### Tuning the Poisson's ratio of AlN (wurtzite) through the pressure

The Poisson's ratio of AlN (wurtzite) should come to 0.32, within 0.01. I searched for the pressure that does this, using PET-OMAD-S in UPET 0.3.1. We can only run it at 0, 5, 10, 15 and 20 GPa.

I started at 15 GPa. That gave 0.30. The value was too low. With one point I didn't know the direction, so I tried 5 GPa. That gave 0.27. A linear estimate from the last two runs puts the target near 21.7 GPa. I used 20 GPa, the closest setting available. The result was 0.32. This lies within the tolerance of the target. The search took three runs.